**Candidates from crystals that contain sulfur with a prescribed minimum direct gap**

This section describes a search among 12 crystals that contain sulfur for a minimum direct gap of 0.709 eV (tolerance 0.070 eV). Candidates were calculated sequentially with LDA (VWN) in FLEUR. The crystal structures had previously been relaxed with r2SCAN. The candidates and their known mean atomic mass are as follows.

```
candidate          mean atomic mass (u)
MgPb2Se2S (P3m1)                    105
CaCo2S4 (spinel)                     41
GaInCu2S4 (I-42m)                    55
Li2GaInS4 (I-42m)                    41
AlAgS2 (I-42d)                       50
Zn5TeSeS3 (Imm2)                     63
KInS2 (I4/mcm)                       55
Cd2HgS3 (P3m1)                       87
Pb2TeS (R-3m)                       144
ScTlS2 (P6_3/mmc)                    78
Sc2S3 (C2/m)                         37
SnS (Cmcm)                           75
```

Among crystals that contain sulfur, a higher mean atomic mass has in earlier results mostly gone with a smaller minimum direct gap. The selection of candidates was guided accordingly. The first candidate is Sc2S3, for which the minimum direct gap comes out at 1.222 eV. Being above the target, this result points to a higher mean atomic mass. Zn5TeSeS3, with 63 u, was therefore calculated next and gives 0.956 eV. From the last two results, a linear estimate gives a mean atomic mass of approximately 87 u. Among the candidates not yet calculated, Cd2HgS3 (87 u) is nearest, and its value is 0.156 eV. A linear estimate from the two most recent results places the target near a mean atomic mass of 70 u. The nearest remaining candidate is SnS, with 75 u, which yields 0.690 eV. The calculation for SnS yields 0.690 eV, satisfying the target. This concluded the search after four runs.